At what share of Ge replaced by Sn does GeSe2 (I-42d) reach a mean nearest-neighbour distance of 2.3764 Å, to within 0.0040 Å? To find out, we run PBEsol calculations in the unnamed plane-wave code at several settings. The set of settings that can be run is fixed to 0, 25, 50, 75 and 100 %.

At 75 %, the first calculation comes out at 2.4740 Å. Too high so far. A second run at 100 % will show which direction to take, and it gives 2.5506 Å. Going by a straight line through the two latest results, the target should be at roughly 43 %. So we take 50 %, the nearest available, and obtain 2.4006 Å. The last step went the right way but not far enough, so we go further, to 25 %. It gives 2.3862 Å. From the last two runs, a linear estimate lands at about 8 %. The closest setting we have is 0 %. There the value is 2.3752 Å. This is within the tolerance of the target, so the search stops here.

Every run so far appears in the table below, in the order in which it was made.

```
share replaced (%),mean nearest-neighbour distance (Å)
75,2.4740
100,2.5506
50,2.4006
25,2.3862
0,2.3752
```